Among 8 chlorine-doped crystals, I searched for one with a substitution energy of -0.7 eV, to within 0.1 eV, calculating candidates one by one with PET-OMat-S+D3(BJ) in UPET. For reference, here is the distance to the site's neighbours of every candidate from earlier calculations.

```
candidate   crystal structure                      defect  mean distance to neighbours (Å)
MgZnTe2                 P-4m2  Cl-doped, cell of 32 atoms                           2.8790
Mo2Se3S                Pmn2_1  Cl-doped, cell of 24 atoms                           2.4694
Mo4TeSeS6                P3m1  Cl-doped, cell of 36 atoms                           2.5082
HfS2                CdI2 type  Cl-doped, cell of 27 atoms                           2.6661
W2Mo2SeS7                  Cm  Cl-doped, cell of 24 atoms                           2.4701
Pt3SnSe2S6               P3m1  Cl-doped, cell of 36 atoms                           2.5122
Se                     P3_221  Cl-doped, cell of 27 atoms                           2.7923
Sn2SeS3                  P3m1  Cl-doped, cell of 24 atoms                           2.7770
```

For chlorine-doped crystals, earlier results suggest that the substitution energy is mostly lower when the distance to the site's neighbours is larger. I pick the next candidate with this in mind.

1. Starting with Cl-doped Mo2Se3S, I obtain a substitution energy of 0.0 eV.
2. The result is too high. Next is Cl-doped HfS2, whose distance to the site's neighbours is larger at 2.6661 Å, and it gives -0.5 eV.
3. The last two results define a straight line that reaches the target at a distance to the site's neighbours of about 2.7448 Å. Of the candidates not yet calculated, Cl-doped Sn2SeS3 (2.7770 Å) is closest, and its result is -0.7 eV.

So this is the one, found after three runs.